Using MACE-MPA-0 in MACE, we search for the strain along [010] under uniaxial stress at which GeSn (Imm2) has a mean nearest-neighbour distance of 2.614 Å, to within 0.001 Å. Calculations are available only at -2, -1, 0, +1 and +2 %.

The calculation at 0 %, the starting point, gives 2.621 Å.

It is known that stretching a crystal usually moves its atoms apart. As the result was too high, the search moved to -1 % and obtained 2.618 Å.

A straight line through the last two runs reaches the target at about -2.3 %. The nearest available setting, -2 %, gives 2.614 Å.

The target of 2.614 Å is thus met within the tolerance, and the search stops here.